**Matching a target surface energy within a set of films that contain tin**

Using PBE in GPAW 26.7.0, we work through 15 films that contain tin, one at a time, in search of a surface energy of 0.610 J/m² within 0.030 J/m². For each candidate, the mean nearest-neighbour distance is already known from earlier calculations:

| candidate | crystal structure | film | mean nearest-neighbour distance (Å) |
|---|---|---|---|
| GeSnN2(010) | Ima2 | 7.8 Å | 1.9303 |
| GeSn2C(11-20) | R3m | 6.0 Å | 2.2127 |
| GaSn(100) | I-4m2 | 16.6 Å | 2.9317 |
| SnGeSiC(11-20) | R3m | 3.8 Å | 2.0200 |
| PtSnSe(001) | P2_13 | 9.5 Å | 2.5230 |
| CuAuSn8(010) | C222 | 5.9 Å | 2.7612 |
| HfSnO4(010) | Pnc2 | 9.8 Å | 2.0226 |
| SnPbTeSe(11-20) | R3m | 4.5 Å | 2.8452 |
| Si2GeSnC2(11-20) | P3m1 | 5.3 Å | 1.9841 |
| CuSn(10-10) | NiAs type | 3.6 Å | 2.5758 |
| Li3ZnSn(11-20) | R3m | 9.1 Å | 2.7043 |
| Mg2Sn(111) | antifluorite | 3.9 Å | 2.8851 |
| SnSiO4(110) | I4_1/amd | 9.3 Å | 1.7417 |
| Ge2SnTe2Se(010) | Cm | 4.2 Å | 2.7378 |
| Cu3Sn(100) | Pmmn | 4.3 Å | 2.6339 |

Earlier results establish a rule that holds for films that contain tin: as the mean nearest-neighbour distance rises, the surface energy mostly falls. This rule steers the search.

1. We begin with Mg2Sn(111), which gives 0.499 J/m².
2. We continue with CuAuSn8(010), whose mean nearest-neighbour distance is smaller at 2.7612 Å, because the last result is too low. This yields 0.271 J/m².
3. With CuAuSn8(010), the search moves away from the target instead of toward it, so the mean nearest-neighbour distance is not the only factor. Since the result is too low, the next candidate has a smaller mean nearest-neighbour distance. We choose PtSnSe(001) (2.5230 Å) and obtain 0.731 J/m².
4. A straight line through the last two results crosses the target at a mean nearest-neighbour distance near 2.5857 Å. We therefore calculate CuSn(10-10), whose mean nearest-neighbour distance of 2.5758 Å is closest, and get 0.609 J/m².

With this value within the tolerance, the search has found its crystal after four runs.